The question is which of 12 crystals that contain titanium has an effective electron mass of 1.44 mₑ, within 0.06 mₑ. I calculate the effective electron mass with SCAN in VASP, one candidate at a time. These values use structures that I first relax with PBEsol. Earlier calculations give the band gap for each candidate, listed below.

\begin{tabular}{lrr}
\hline
candidate & structure & band gap (eV) \\
\hline
TiGe2O6 & C2 & 4.530 \\
TiSiO4 & F-43m & 4.614 \\
TiGeO4 & Pnc2 & 2.858 \\
Ti2SnPb3O9 & Pmm2 & 2.485 \\
Sr2HfTiO6 & Pmm2 & 2.786 \\
Zr2TiSi3O12 & P2 & 4.728 \\
Zr2HfTiPb4O12 & Amm2 & 2.586 \\
TiSnPb2O6 & P4mm & 2.057 \\
TiO2 & fluorite & 1.582 \\
Ba2SrTi3O9 & Pm & 2.410 \\
Ba3HfTi2O9 & P-3m1 & 2.574 \\
KTiBiO4 & P4/nmm & 2.626 \\
\hline
\end{tabular}

Among crystals that contain titanium, a larger band gap mostly goes with a larger effective electron mass, according to earlier results. That guides which candidate I try.

1. Zr2TiSi3O12 goes first, at 2.09 mₑ.
2. The value is too high. Next is TiSiO4, with a smaller band gap of 4.614 eV, and it gives 3.92 mₑ.
3. The value for TiSiO4 moves away from the target, which shows that the band gap is not the whole story. Since the result lies above the target, I pick TiO2, whose band gap is smaller at 1.582 eV. It gives 0.81 mₑ.
4. From the last two results, a straight line gives about 2.196 eV for the band gap. I take TiSnPb2O6 (2.057 eV), the nearest candidate left, and get 0.83 mₑ.
5. Since the result lies below the target, I pick KTiBiO4, whose band gap is larger at 2.626 eV. It gives 0.91 mₑ.
6. The result falls short, so a crystal with a larger band gap comes next. For TiGeO4 (2.858 eV) I get 1.44 mₑ.

It falls within the tolerance, so this crystal is the one, found after six runs.